Aim: find the biaxial strain in its plane at which HgPbSe2 (single layer) has a mean nearest-neighbour distance of 2.694 Å, within 0.001 Å. The runs use PET-MAD-S 1.6 in UPET. Worth bearing in mind that runs are limited to -1.5, -0.75, 0, +0.75 and +1.5 %.

A first calculation at 0 % comes out at 2.702 Å. -0.75 % was chosen next because stretching a crystal usually moves its atoms apart and the last value was too high. It comes out at 2.695 Å. That is within the tolerance of the target, so the search stops here after two runs.